**Number of layers as a control on the band gap of CuI (P4/nmm)**

The task: find the number of layers at which CuI (P4/nmm) has a band gap of 2.175 eV, within 0.020 eV. We calculate with r2SCAN+D3(BJ) in VASP. We treat the settings as a discrete list: 1, 2, 3 and 5 layers. A run at any value outside this list is not possible.

The first run, at 2 layers, gives 2.364 eV. The result is above the target. To find the direction, we run at 3 layers as well, and obtain 2.256 eV.

The direction is right and the step too short, so we continue to 5 layers and obtain 2.164 eV. The result matches 2.175 eV within the tolerance, which ends the search.

We now collect the runs above in one table, keeping the order in which they ran.

```
layers  band gap (eV)
2               2.364
3               2.256
5               2.164
```